Screening of crystals that contain gold for a target maximum zone-centre phonon frequency without LO shift

This section describes a search among 10 crystals that contain gold for a maximum zone-centre phonon frequency without LO shift of 464 cm⁻¹ (tolerance 20 cm⁻¹). Candidates were calculated sequentially with SevenNet-l3i5 in SevenNet. The candidates and their known mean atomic mass are as follows.

```
candidate   structure  mean atomic mass (u)
Hf2Au          I4/mmm                   185
AuHgGe8          C222                    98
Zn2AuPtGe2       R-3m                   111
AlAu2BSe4         I-4                    93
NaAu7O4          C2/m                   122
TiAu           P4/nmm                   122
ScZr2AuO6       I-42m                    52
LaScAu2O4        C2/m                    80
InCuAu2          P3m1                   143
LiAu2       CdI2 type                   134
```

Among crystals that contain gold, a higher mean atomic mass has in earlier results mostly gone with a lower maximum zone-centre phonon frequency without LO shift. The selection of candidates was guided accordingly.

1. The first calculation, for LaScAu2O4, yields a maximum zone-centre phonon frequency without LO shift of 612 cm⁻¹.
2. This is too high, so a crystal with a higher mean atomic mass was chosen next: Zn2AuPtGe2, with a mean atomic mass of 111 u. It gives 150 cm⁻¹.
3. The last two results, connected by a straight line, point to a mean atomic mass of around 90 u. Of those remaining, AlAu2BSe4 lies nearest at 93 u and yields 476 cm⁻¹.

The search thus ends with this crystal, whose value agrees with the target of 464 cm⁻¹ within the tolerance.